The question for KHf2AsO6 (Amm2) is which pressure puts its effective hole mass at 1.79 mₑ, allowing 0.01 mₑ either way. We find out with PBEsol calculations in CP2K 2026.2. All structures used here had first been relaxed with r2SCAN. Only the settings 0, 3, 6 and 9 GPa were available for the calculations.

Starting with 6 GPa, we get 1.75 mₑ.

That is too low, and one run does not tell us which way to go, so a second run follows at 9 GPa. It gives 1.72 mₑ.

A straight line through the last two runs reaches the target at about 2.0 GPa. The nearest available setting is 3 GPa, which gives 1.78 mₑ.

That is close enough to the target of 1.79 mₑ, and the search stops after three runs.

The runs discussed so far are summarised below in the order in which they were performed.

```json
[
  {"pressure (GPa)": 6, "hole mass (mₑ)": 1.75},
  {"pressure (GPa)": 9, "hole mass (mₑ)": 1.72},
  {"pressure (GPa)": 3, "hole mass (mₑ)": 1.78}
]
```